**Search of crystals that contain scandium for a given Young's modulus**

Goal: among 10 crystals that contain scandium, find one with a Young's modulus of 342.71 GPa, within 8.00 GPa. Young's modulus is calculated one candidate at a time with MACE-MPA-0 in MACE.

Volume per atom of the candidates, from earlier calculations:

```
candidate           volume per atom (Å³)
Sc3Al2N5 (I4/mmm)                 10.491
CsScPBr (R3m)                     30.865
ScGaSi2O7 (C2)                    11.209
ScNi3 (Cu3Au type)                12.788
ScFePd (Imma)                     16.189
ScAlGa4N6 (Cm)                    11.934
Y2Sc2AlInN6 (P2/m)                12.433
ScTlCu2O4 (P-6m2)                 14.444
ScVSi2Ge2 (Amm2)                  15.661
ScAl2InSe6 (R3)                   23.086
```

Among crystals that contain scandium, earlier results link a larger volume per atom to a lower Young's modulus in most cases. The search uses this to pick the next candidate. First candidate: ScAlGa4N6. Young's modulus: 215.72 GPa. This lies below the target. A crystal with a smaller volume per atom is tried next: Sc3Al2N5, at 10.491 Å³. The result is 347.74 GPa. This crystal meets the target within tolerance. The search stops here.